The aim was to find the share of Si replaced by In at which the lattice parameter c of Mo2Si3Ge (Amm2) reached 8.028 Å, within 0.010 Å. Each run was a PBEsol calculation in VASP. No runs were possible at settings other than 0, 5.56, 8.33 and 16.67 %.

At 16.67 %, the first result was 8.155 Å. The value from the first run, made at the edge of the available settings, was too high. This left settings on one side only. 5.56 % came next and gave 7.991 Å. The straight line through the two latest points met the target at about 8.1 %. At 8.33 %, the nearest available setting, the result was 8.030 Å. That value was close enough to 8.028 Å, and the search stopped there, having taken three runs.

The runs described above are collected in the table below, in the order in which they were performed.

```
share replaced (%)  c (Å)
16.67               8.155
5.56                7.991
8.33                8.030
```